LaAgO2 (R-3m): vary pressure until the density is 6.40 g/cm³ (tolerance 0.03 g/cm³). Calculated with PBE+SOC using the unnamed plane-wave code. Runs are available only at 0, 2.5, 5 and 10 GPa.

Run 1, at 0 GPa: 5.87 g/cm³. Because pressure raises the density, a value that is too low calls for a step toward 5 GPa. Run at 5 GPa: 6.16 g/cm³.

A line through the last two results gives about 9.1 GPa. Nearest setting is 10 GPa, result 6.42 g/cm³. The result is close enough to 6.40 g/cm³. Search ends.